The aim is to find, among 11 crystals of space group P4/nmm, a crystal whose formation energy is -2.04 eV/atom within 0.10 eV/atom. Each candidate is calculated in turn with PBEsol in VASP. Earlier calculations provide the mean nearest-neighbour distance for every candidate. The following table collects these values.

| candidate | mean nearest-neighbour distance (Å) |
|---|---|
| SmClO | 2.540 |
| NaPbAs | 2.939 |
| CaZnSbF | 2.540 |
| HfPdSiP | 2.580 |
| NaPbSb | 3.161 |
| AlAuSeO | 2.224 |
| SrAu2As2 | 2.747 |
| TiGe | 2.559 |
| CsAgCl2 | 2.757 |
| Li2TiSiO5 | 1.745 |
| NbSiAs | 2.594 |

For crystals of space group P4/nmm, earlier results link the mean nearest-neighbour distance to the formation energy. Those with a larger mean nearest-neighbour distance mostly have a higher formation energy. The search makes use of this trend. Starting with TiGe, the result is -0.49 eV/atom. This result is too high, so the next candidate should have a smaller mean nearest-neighbour distance. It is AlAuSeO, with a mean nearest-neighbour distance of 2.224 Å, and gives -1.28 eV/atom. A straight line through the last two results puts the target at a mean nearest-neighbour distance of about 1.902 Å. Of the remaining candidates, Li2TiSiO5 comes nearest, with 1.745 Å. It gives -2.81 eV/atom. By the search rule and the results so far, the wanted crystal should have a mean nearest-neighbour distance from 1.745 Å to 2.224 Å. Among the untried candidates, none has a mean nearest-neighbour distance in this range. The search therefore ends here. The closest result is -1.28 eV/atom, obtained for AlAuSeO.